This entry documents a search among 12 crystals that contain chromium for a net spin moment per atom of 0.20 μB (tolerance 0.03 μB), evaluating candidates individually with TPSS in VASP. The crystal structures were relaxed beforehand with PBE. The table below lists, for each candidate, the density of states near the Fermi level obtained in earlier calculations.

\begin{tabular}{lr}
\hline
candidate & DOS within 0.2 eV of the Fermi level (states/eV per atom) \\
\hline
CrHg2O4 (I4/mmm) & 0.306 \\
Cr2AsP (Pmn2\_1) & 0.870 \\
Cr3In2Fe3 (P-6m2) & 0.706 \\
Ti4Cr2CN (P-3m1) & 0.596 \\
Pr2VCrO6 (P4/mmm) & 0.632 \\
Cr3Fe3Sn2 (P-6m2) & 0.655 \\
CrCo2Si (Heusler) & 0.507 \\
Mn3CrO6 (R3) & 0.461 \\
CrBrCl (P4/nmm) & 1.413 \\
Cr3Fe3Pb2 (P-6m2) & 0.515 \\
TiCrPb2O6 (P4/mmm) & 0.309 \\
Sr2TiCrO6 (P4/mmm) & 0.325 \\
\hline
\end{tabular}

The choice of candidate is guided by earlier results for crystals that contain chromium: where the density of states near the Fermi level is higher, the net spin moment per atom is mostly larger as well.

1. The first candidate is Pr2VCrO6, with a net spin moment per atom of 0.90 μB.
2. The value is above the target. Next comes a crystal with a lower density of states near the Fermi level: CrHg2O4, at 0.306 states/eV per atom. Its result is 0.16 μB.
3. On a straight line through the last two points, the target corresponds to a density of states near the Fermi level of approximately 0.324 states/eV per atom. The nearest remaining crystal, Sr2TiCrO6 (0.325 states/eV per atom), gives 0.20 μB.

With this result the target of 0.20 μB is met within the tolerance, and this crystal is therefore the answer.